### The thickness of a film with (11-20) faces at which NbN (WC type) reaches the wanted mean nearest-neighbour distance

For NbN (WC type), we want a mean nearest-neighbour distance of 2.116 Å (within 0.003 Å) and ask which thickness of a film with (11-20) faces gives it. Calculations with PBE in GPAW 26.7.0 were used to find out. The calculations could be done at 5.9, 7.4, 8.9 and 10.4 Å only.

The run at 7.4 Å comes out at 2.144 Å.

The result is too high. With only one point the direction is unclear, so we checked 8.9 Å as well: 2.155 Å.

We went in the wrong direction there. Switching to the other side, at 5.9 Å, gives 2.115 Å.

That is within the tolerance, so the search stops here.